### Setting the in-plane stress of ZrCo2SnH6 (Amm2): a search over biaxial strain in the (001) plane

The question is which biaxial strain in the (001) plane brings the in-plane stress of ZrCo2SnH6 (Amm2) to 3.767 GPa, within 0.400 GPa. Calculations with PBEsol in VASP answer it. The available settings are limited to -1.6, -0.8, +0.8 and +1.6 %.

Run 1 at −1.6 % yields −3.993 GPa. The result so far is too low, and more stretching needs more tensile stress. This points to −0.8 %, which gives −1.957 GPa.

The last two runs, joined by a straight line, put the target near +1.45 %. The run at +1.6 %, the closest setting available, gives 3.570 GPa. This meets the target. Result: +1.6 %, 3.570 GPa, after three runs.